Using PBEsol in VASP, we look through 12 crystals that contain titanium one by one for a density of states near the Fermi level of 0.46 states/eV per atom, within 0.04 states/eV per atom. We already have the volumes per atom of all the candidates from earlier work:

| candidate | volume per atom (Å³) |
|---|---|
| HfTiC2 (P4/nmm) | 11.15 |
| TiNbC (P3m1) | 13.20 |
| Zr2Hf2TiN5 (Immm) | 11.18 |
| ZrTi2N3 (Immm) | 10.21 |
| TiW (P2_1/m) | 15.73 |
| Ti2AlN (R-3m) | 12.99 |
| Zr3TiC4 (Pm-3m) | 12.12 |
| Ti3V3Si2Ge (P-6) | 14.29 |
| TiVSi2 (Immm) | 13.41 |
| Ti3Ru2W (P4/mmm) | 14.59 |
| TiVRe (Imma) | 15.07 |
| ZrTi2WSi4 (Pmmm) | 14.99 |

Previous results for crystals that contain titanium point to a trend: a larger volume per atom mostly comes with a higher density of states near the Fermi level. The search follows this trend.

The first candidate is TiW, and its density of states near the Fermi level comes out as 1.19 states/eV per atom.

Too high, then, so we look for a smaller volume per atom and pick Zr3TiC4 (12.12 Å³). The result is 0.14 states/eV per atom.

The linear estimate from the last two results is a volume per atom of about 13.22 Å³. The closest remaining candidate is TiNbC, at 13.20 Å³, which gives 0.97 states/eV per atom.

The last two results, taken on a straight line, reach the target at a volume per atom of approximately 12.54 Å³. The candidate closest to this value is Ti2AlN (12.99 Å³), for which the result is 0.46 states/eV per atom.

This is the crystal in question, found after four runs.